Finding the shear strain between [001] and [110] that gives BaSnO3 (cubic perovskite) a wanted minimum optical phonon frequency

I ask at which shear strain between [001] and [110] the minimum optical phonon frequency of BaSnO3 (cubic perovskite) reaches 119.18 cm⁻¹, within 0.60 cm⁻¹, and answer it with r2SCAN calculations in the unnamed plane-wave code. Calculations can be done at 0, +1.2, +2.4 and +3.6 % and at no other settings.

I start at 0 % and obtain 131.54 cm⁻¹. The first run used a setting at one end of the available range, and its result was too high. Only the settings on one side of it are left, so I run +2.4 % next. It gives 123.28 cm⁻¹. On a straight line through the last two runs the target lies at about +3.6 %, so I go to +3.6 %, the nearest setting on offer. It gives 119.04 cm⁻¹. This result lies close enough to 119.18 cm⁻¹, and the search ends after three runs.

Below, in order of execution, are all the runs covered in this entry.

```
strain (%),min. optical phonon at Γ (cm⁻¹)
0,131.54
2.4,123.28
3.6,119.04
```